For Li2TiF6 (P4_2/mnm), the thickness of a film with (001) faces is sought at which the band gap equals 5.19 eV within 0.01 eV. The search uses r2SCAN as implemented in VASP. Runs may be carried out at 4.5, 9.1, 13.6 and 18.1 Å, and at no other settings.

A first calculation at 4.5 Å returns 5.26 eV. Next is 13.6 Å, which gives 5.16 eV. It was chosen because the first run, at an extreme of the range, gave a value above the target, so only one side of the range was left to search. The runs at 4.5 Å and 13.6 Å now bracket the target. A run at the intermediate setting 9.1 Å gives 5.19 eV. With this the target of 5.19 eV is met to within tolerance, and no further runs are needed.